At what biaxial strain in the (0001) plane does the static permittivity of BeO (wurtzite) reach 7.86, within 0.04? Calculations with PBE in VASP 6.6.1 answer this. Calculations can be run at 0, +1.2, +2.4 and +3.6 % and at no other settings.

Starting at +1.2 % gives a value of 7.58.

This falls short of the target. To learn which way the value moves, the next run is at +2.4 %. The result is 7.85. The search ends here, after two runs. The result is within the tolerance.